We search for the biaxial strain in the (001) plane that brings the volume per atom of CaMgB8 (Pmn2_1) to 9.44 Å³, with a tolerance of 0.01 Å³. Each run uses PET-OMat-S in UPET. Only the settings -1.5, -1, -0.5 and 0 % are available for runs.

A first run at -1 % returns 9.29 Å³.

The value so far is too low. Since stretching a crystal usually gives it more volume, the next run uses -0.5 %. It gives 9.37 Å³.

The linear estimate from the last two runs is about -0.06 %. We use the closest setting, 0 %, and get 9.44 Å³.

This meets the target of 9.44 Å³ within the tolerance, and the search stops.